# Searching crystals of space group C2/m for a chosen density of states near the Fermi level

Using PBE in CP2K, we calculate the density of states near the Fermi level of 8 crystals of space group C2/m one at a time until one reaches 0.643 states/eV per atom, within 0.007 states/eV per atom. Structural relaxation had been carried out beforehand with rev-vdW-DF2, and these structures were used without change.

Each candidate's mean atomic mass, known beforehand, appears in the table below.

| candidate | mean atomic mass (u) |
|---|---|
| MoSnS4 | 57.15 |
| SiSeBr2 | 66.72 |
| SiSI2 | 78.49 |
| NbSnS4 | 56.64 |
| MnPTe3 | 93.74 |
| SiSeI2 | 90.21 |
| CoPS3 | 37.22 |
| NiPTe3 | 94.49 |

The choice of candidates is guided by earlier results for crystals of space group C2/m, in which a higher mean atomic mass usually came with a higher density of states near the Fermi level. We begin with SiSeBr2, for which the calculation gives 0.252 states/eV per atom. As the value is too low, the next candidate should have a higher mean atomic mass. For NiPTe3, with 94.49 u, the calculation gives 0.642 states/eV per atom. That crystal meets the target within the tolerance, so the search concludes here, having taken two runs.